Target volume per atom of AlCu3 (Fm-3m): search over biaxial strain in the (110) plane

For AlCu3 (Fm-3m), the biaxial strain in the (110) plane is to be found at which the volume per atom equals 11.907 Å³ to within 0.020 Å³. The question is answered by calculations with PBEsol, using VASP 6.6.1. No settings other than -1.5, -0.75, 0, +0.75 and +1.5 % were considered in the calculations.

The value obtained in the first run, at +1.5 %, is 12.278 Å³. The next run used 0 %, which gave 12.027 Å³. This setting was chosen on the side indicated by physics, since stretching a crystal usually gives it more volume and the preceding value was too high. A straight line through the last two runs reaches the target at about −0.72 %. The nearest available setting is −0.75 %, which gives 11.904 Å³. The deviation from the target is within the tolerance. The search was therefore closed.

The runs are summarized in the following table in the order in which they were made.

```
strain (%),volume per atom (Å³)
1.5,12.278
0,12.027
-0.75,11.904
```